Wanted is the biaxial strain in the (001) plane at which the mean nearest-neighbour distance of WMo (Cmm2) comes to 2.7308 Å, give or take 0.0009 Å. The answer comes from calculations with r2SCAN in VASP. Runs are possible only at 0, +1, +2 and +3 %.

The search begins at 0 %, which gives 2.7372 Å. At the extreme setting of the first run, the value is too high. This leaves settings on one side only. The search moves to +1 %. It gives 2.7303 Å. This meets the target of 2.7308 Å. The search took two runs. The runs, interpolated, place exactly 2.7308 Å near +0.93 %.